This section searches 12 crystals that contain magnesium for a density of 5.309 g/cm³, within 0.070 g/cm³. Calculations are done individually with VASP 6.6.1, using PBEsol. The following table lists the candidates with their mean atomic masses, which are known beforehand.

```
candidate    structure  mean atomic mass (u)
MgZnCd2Te4          Cm                   103
Ca3MgO4           Pmmm                    26
MgTi6AlC2       P4/mmm                    36
MgZn3F8           Immm                    31
MgIn2O4         spinel                    45
Mg3FeSi2O8      Pmc2_1                    22
Mg4SnSe3S2        R-3m                    52
MgF2              Pa-3                    21
LaCeMg2        Heusler                    82
MgAl3GaCdO8        R3m                    30
CaMgMnO4          I4mm                    26
Ca3Mg5C16         Fmmm                    18
```

Earlier results show that densities of crystals that contain magnesium mostly rise with their mean atomic masses. The choice of candidates follows this. The search starts with Mg3FeSi2O8, which gives 3.545 g/cm³. Too low. Moving to a higher mean atomic mass, the next run is LaCeMg2 (mean atomic mass 82 u), with a result of 4.772 g/cm³. Since the value is below the target, MgZnCd2Te4 is chosen next for its higher mean atomic mass of 103 u. It yields 5.277 g/cm³. Result: MgZnCd2Te4, with 5.277 g/cm³. The target of 5.309 g/cm³ is met after three runs.